Locating a crystal with a set effective electron mass among crystals of space group Cm

Sought: one of 15 crystals of space group Cm with an effective electron mass of 0.21 mₑ, within 0.04 mₑ. Candidates are calculated one at a time with LDA in GPAW 26.7.0. The structures used here were relaxed with r2SCAN in advance. Values of the band gap, taken from earlier calculations, are listed for all candidates.

\begin{tabular}{lr}
\hline
candidate & band gap (eV) \\
\hline
Ga4As3P & 0.60 \\
ZnCd9Hg2S12 & 0.63 \\
Hf2TiGeO8 & 3.01 \\
Hf2GeSnO8 & 2.48 \\
Ge3Sb2Te3SeS2 & 0.35 \\
ZrHf2GeO8 & 3.52 \\
Zn3HgSe2S2 & 0.48 \\
Rb2Au2I5Cl & 0.62 \\
MgZn3O4 & 1.28 \\
GaAl3N4 & 3.63 \\
MgZnCd3Te5 & 0.80 \\
Ga4As3F3 & 0.65 \\
ZnBeCdHgS4 & 0.62 \\
MnCdTe2 & 0.91 \\
Ga3AsP2 & 0.97 \\
\hline
\end{tabular}

The choice is guided by earlier results for crystals of space group Cm: a larger band gap usually comes with a larger effective electron mass. The search starts with Ga4As3F3, which gives 0.06 mₑ. The result lies below the target, so MgZnCd3Te5 is tried next, as its band gap is larger (0.80 eV). It gives 0.07 mₑ. The value lies below the target, so Ga3AsP2 is chosen for its larger band gap, 0.97 eV. It yields 0.16 mₑ. The value falls short of the target, so the next candidate has a larger band gap. MgZn3O4, at 1.28 eV, gives 0.21 mₑ. This meets the target within the tolerance, so the search ends here with this crystal.